## Screening crystals that contain selenium for a chosen maximum zone-centre phonon frequency without LO shift

The target is a maximum zone-centre phonon frequency without LO shift of 152 cm⁻¹, within 5 cm⁻¹. The candidates are 10 crystals that contain selenium. Each run uses PET-OMat-S in UPET 0.3.1 on one candidate.

The following table gives the mean atomic mass of each candidate, known beforehand.

| candidate | structure | mean atomic mass (u) |
|---|---|---|
| CdPb4Te4Se | R3m | 153 |
| Cd2HgTe2Se | I-4m2 | 127 |
| Cd5TeSe2S2 | R-3m | 91 |
| Zn3Te2Se | P3m1 | 88 |
| Mg4TeSe3 | Pm-3m | 58 |
| Hg6Te2SeS3 | P3m1 | 136 |
| Hg5SeS4 | I-4m2 | 121 |
| GaCuSe2 | I-42d | 73 |
| Co3Sn2SeS | R3m | 75 |
| SnPbTeSe | R3m | 133 |

The choice of candidates is guided by earlier results. For crystals that contain selenium, those with a higher mean atomic mass mostly have a lower maximum zone-centre phonon frequency without LO shift.

1. SnPbTeSe is calculated first. It gives 129 cm⁻¹.
2. The target is higher than this. A lower mean atomic mass is needed. Cd2HgTe2Se, with 127 u, yields 153 cm⁻¹.

This is within the tolerance. This crystal is the one sought.